### Screening crystals of three elements by minimum direct gap

We search 10 crystals of three elements for a minimum direct gap of 0.9 eV. The tolerance is 0.1 eV. Candidates are calculated one at a time with PBEsol in Quantum ESPRESSO. Structure relaxation was done separately, with LDA. The mean atomic mass is available for all candidates:

| candidate | mean atomic mass (u) |
|---|---|
| LiNbO3 (C2/m) | 30 |
| AlAgO2 (R-3m) | 42 |
| MgZnO2 (P4/mmm) | 30 |
| WMoO6 (P4mm) | 47 |
| MgZnO2 (Cmmm) | 30 |
| Sr2FeI6 (Fm-3m) | 110 |
| Si2GeN4 (R3m) | 26 |
| Al2InP3 (I-4m2) | 44 |
| Ba2PCl (R-3m) | 85 |
| AlInO3 (R3c) | 38 |

Earlier results for crystals of three elements show a trend. Those with a higher mean atomic mass mostly have a smaller minimum direct gap. We use this to guide the choice.

Starting with AlInO3, we obtain 2.6 eV.

The last result is too high. So the next candidate has a higher mean atomic mass: Ba2PCl, at 85 u. It gives 0.9 eV.

The target was 0.9 eV. This crystal meets it, so the search stops here.